For HfSeS (P3m1), we search for the pressure that yields a lattice parameter a of 3.650 Å within 0.002 Å, running PBE+D3(BJ) calculations in GPAW. Runs are available at 0, 0.5, 1 and 2 GPa and at no other settings.

A first run at 0 GPa returns 3.660 Å. The value so far is too high. Since pressure usually shortens the lattice parameters, the search moves to 0.5 GPa, which gives 3.651 Å. This is within the tolerance of the target value, so the search ends.